In this part we want to find the biaxial strain in the (001) plane at which the mean nearest-neighbour distance of Hg3SeS2 (C2) reaches 2.4252 Å, within 0.0005 Å. To answer this we ran calculations with PBE+D3(BJ) in Quantum ESPRESSO. Our choice was restricted to the settings we could actually run, which were -1, 0, +1 and +2 %.

The first run, at 0 %, gives 2.4285 Å. This is too high, and one run cannot tell us which way to go, so we tried +1 % next. It gives 2.4252 Å. We stopped here, since this result is within the tolerance. In total the search took two runs.